For MnNi2Pt (Pmm2), we look for the biaxial strain in the (001) plane at which the in-plane stress comes to -3.2 GPa within 0.6 GPa. All runs use PBEsol and are done in VASP 6.6.1. Runs can be done at -2, -1, +1 and +2 %, but not at any setting in between or beyond.

The first run, at +1 %, gives 2.8 GPa. Physics helps here: more stretching needs more tensile stress. As the current value is too high, we move to -2 %. The result is -6.4 GPa.

From a straight line through the two latest results, the target should be reached at about -1.0 %. Running at -1 %, the nearest option, gives -3.1 GPa. This result is close enough, so no further runs are needed.